**Tuning the band gap of AlGaIn2O6 (P-6m2) by biaxial strain in the (0001) plane**

The aim is to find the biaxial strain in the (0001) plane that gives AlGaIn2O6 (P-6m2) a band gap of 1.91 eV, to within 0.02 eV. Runs with MS2 in GPAW 26.7.0 settle the question. Each crystal structure had first been relaxed with PBE, and these calculations build on that. Runs are available only at the following settings: -4.5, -3, -1.5 and 0 %.

A first run at 0 % yields 1.78 eV. The search started at one end of the range of settings. That first value was too low, so the search has to head the other way. Trying -1.5 % gives 1.90 eV. That is within the tolerance, so the search ends here.